Finding the right strain along [0001] under uniaxial stress for a chosen mean nearest-neighbour distance in Cu6Au (R-3m)

Calculations with EAM, run in LAMMPS, are used here to find the strain along [0001] under uniaxial stress that brings the mean nearest-neighbour distance of Cu6Au (R-3m) to 2.555 Å within 0.001 Å. The calculations can only be run at a fixed set of settings: -1.5, -1, -0.5 and 0 %.

To begin with, a calculation at 0 % yields 2.567 Å. The result so far is too high, and physics points the way: stretching a crystal usually moves its atoms apart. Moving accordingly to −0.5 % gives 2.563 Å. By a linear estimate from the last two runs, the target lies near −1.50 %. The run at −1.5 %, the nearest setting available, gives 2.555 Å. This lands close enough to the target of 2.555 Å, and the search stops there.